### Crystals that contain phosphorus: selection by effective hole mass

Among 9 crystals that contain phosphorus, a crystal is sought whose effective hole mass is 0.66 mₑ, within 0.02 mₑ. Each candidate is calculated in turn with LDA, using SIESTA.

For each candidate, previous calculations provide the band gap, as shown below.

\begin{tabular}{lr}
\hline
candidate & band gap (eV) \\
\hline
Mg2PI (P3m1) & 1.19 \\
Ga2In3AsP4 (R3m) & 0.53 \\
In5AsP4 (R3m) & 0.39 \\
Al5Sb2As2P (R3m) & 0.42 \\
B4P3N (Cm) & 0.40 \\
Mg3PH3 (Pm-3m) & 2.11 \\
Li3P (P6/mmm) & 0.83 \\
Ga4InAsP4 (R3m) & 0.85 \\
Al4AsP3 (Amm2) & 1.18 \\
\hline
\end{tabular}

For crystals that contain phosphorus, previous results indicate that the effective hole mass is mostly larger where the band gap is larger. Candidates are chosen accordingly. The search begins with Al4AsP3. Its effective hole mass is calculated as 0.30 mₑ. The result falls short of the target, so the search turns to a larger band gap. With Mg3PH3, whose band gap is 2.11 eV, the value is 0.67 mₑ. This matches the target of 0.66 mₑ within the tolerance, so the search is complete.